Finding the strain along [11-20] under uniaxial stress that gives Ti (hcp) the wanted volume per atom

At which strain along [11-20] under uniaxial stress does the volume per atom of Ti (hcp) reach 16.771 Å³, within 0.005 Å³? Calculations with PBEsol in VASP are used to find out. The accessible settings are limited to 0, +1.5, +3 and +4.5 %.

The first run, at +1.5 %, gives 16.714 Å³. The current result is too low, and stretching a crystal usually gives it more volume. This points to +3 % as the next setting. The run there gives 16.769 Å³. With the target at 16.771 Å³, the result falls within the tolerance. The search therefore stops.